The question here is which of the 11 crystals that contain platinum comes to a density of states near the Fermi level of 0.351 states/eV per atom, to within 0.030 states/eV per atom. Calculations are done one candidate at a time, with LDA in VASP 6.6.1. Structures were taken as relaxed with r2SCAN prior to the calculations reported here. The candidates and their previously known mean atomic mass are listed here.

| candidate | structure | mean atomic mass (u) |
|---|---|---|
| Pd3PtGe4 | Pm | 101 |
| PtRu9 | P-6m2 | 110 |
| Cu2Pt | I4/mmm | 107 |
| Hf4ZnPt | C2/m | 162 |
| Al3NiPt | P3m1 | 67 |
| TiPt2Mo5 | P-4m2 | 115 |
| Pt4SiGe3 | Pm | 128 |
| Hf4CdPt | C2/m | 170 |
| TaPt2Mo5 | P-4m2 | 131 |
| Mg2TaPt3 | P4/mmm | 136 |
| Al4NiPt2Ru | Cmmm | 82 |

Among crystals that contain platinum, a higher mean atomic mass has mostly gone with a higher density of states near the Fermi level in earlier results. The search used this as a guide.

1. PtRu9 is calculated first and gives 0.869 states/eV per atom.
2. Too high. Moving to a lower mean atomic mass, the search takes Al3NiPt, at 67 u, which returns 0.211 states/eV per atom.
3. Taking the last two results as points on a straight line places the target at a mean atomic mass near 76 u. With 82 u, Al4NiPt2Ru is the nearest remaining candidate. It gives 0.342 states/eV per atom.

The result lies within the tolerance, which makes this the crystal being looked for.